I tried to identify which of 16 crystals that contain tungsten has a minimum direct gap matching 2.05 eV within 0.03 eV. For this I ran r2SCAN+rVV10 calculations in VASP 6.6.1, one candidate at a time. All structures were taken from an earlier relaxation with PBE+D3(BJ).

For every candidate the mean atomic mass was known beforehand, as shown in the table.

| candidate | mean atomic mass (u) |
|---|---|
| W2Se3S (P2/m) | 106.11 |
| WMoS4 (P-6m2) | 68.01 |
| WMoSe4 (P-3m1) | 99.28 |
| W4Se7S (P3m1) | 110.02 |
| WMo3Se2S6 (P3m1) | 68.50 |
| W3MoSe6S2 (Pm) | 98.78 |
| WTeSe (P-3m1) | 130.14 |
| WMoSe2S2 (R3m) | 83.64 |
| WO3 (Cmcm) | 57.96 |
| WTeSe (P-6m2) | 130.14 |
| W2TeS3 (Pmn2_1) | 98.58 |
| WMoSeS3 (Cm) | 75.82 |
| WMoSe4 (Pmma) | 99.28 |
| WMoS4 (R3m) | 68.01 |
| W3MoSe8 (Pmm2) | 106.60 |
| W2TeS3 (Pmc2_1) | 98.58 |

Earlier results for crystals that contain tungsten show that those with a higher mean atomic mass mostly have a smaller minimum direct gap. I used this to guide my choice.

The search started with W4Se7S, whose minimum direct gap turned out to be 1.22 eV. Since the result was below the target, I moved to a lower mean atomic mass and tried WO3 (57.96 u), which gave 2.06 eV. I took this crystal as the answer, having made two runs.